### On the dependence of the Fermi velocity of Ir (fcc) on strain along [001] under uniaxial stress

The question taken up next concerns Ir (fcc): which strain along [001] under uniaxial stress gives it a Fermi velocity of 7.46 ×10⁵ m/s, to within 0.01 ×10⁵ m/s? It is settled by calculations with PBE in SIESTA. Calculations are available at 0, +1.2, +2.4 and +3.6 % and at no other settings.

We begin at +2.4 %, where the calculation yields 7.59 ×10⁵ m/s. With only one value, and that one above the target, the direction of the next step is not yet known. A run at 0 % is therefore added, giving 7.75 ×10⁵ m/s.

A linear estimate from the last two results puts the target near +4.3 %. The closest setting that can be used is +3.6 %, where the result is 7.46 ×10⁵ m/s. The target of 7.46 ×10⁵ m/s is thereby met within the tolerance, after three runs in all.